Calculations at the PBE+D3(BJ) level in GPAW 26.7.0 were used to locate the strain along [010] under uniaxial stress at which ZrPtS4 (P2/m) attains a volume per atom of 19.400 Å³, to within 0.020 Å³. Runs can be carried out only at -4.5, -3, -1.5 and 0 %, with no intermediate settings.

We began at -1.5 %, which yields 19.523 Å³. So far the value is too high. It is known that stretching a crystal usually gives it more volume, and the search therefore continues with -3 %, for which we obtain 19.397 Å³.

Since this is within the tolerance, the search is complete after two runs. By interpolating between the calculated points, we estimate that exactly 19.400 Å³ is reached near -2.96 %.